A crystal with an effective electron mass of 0.24 mₑ, to within 0.02 mₑ, is to be found among 12 crystals of space group P4mm. Each candidate is calculated in turn with PBEsol in Quantum ESPRESSO. Listed below, for each candidate, is the minimum direct gap as obtained in earlier calculations.

```
candidate,minimum direct gap (eV)
ZrSnO3,2.037
Cs3TaNb2O9,2.577
HfPbO3,2.592
SrTaNO2,1.024
CsNa2CuTe2,0.465
CsNa2CuSe2,0.439
Ba2SrTi3O9,2.240
KNaMg2As2,0.966
Li2Mg2CS,1.315
CsNa2CuS2,0.583
Hf2SnPb3O9,2.589
Li4ZrTiSi2O10,3.573
```

The choice was guided by earlier results for crystals of space group P4mm, in which the effective electron mass is mostly larger where the minimum direct gap is larger.

First, KNaMg2As2 is calculated, giving an effective electron mass of 0.13 mₑ. Since the value is too low, a candidate with a larger minimum direct gap is chosen. Li2Mg2CS (1.315 eV) gives 0.21 mₑ. The last value lies below the target. Moving to a larger minimum direct gap, ZrSnO3 (2.037 eV) is calculated, and 0.33 mₑ is obtained. Outcome of the search: no match found. The interval from 1.315 eV to 2.037 eV in minimum direct gap was pointed to by the data and by the selection rule, and no untried candidate is located there. The closest value, 0.21 mₑ, belongs to Li2Mg2CS.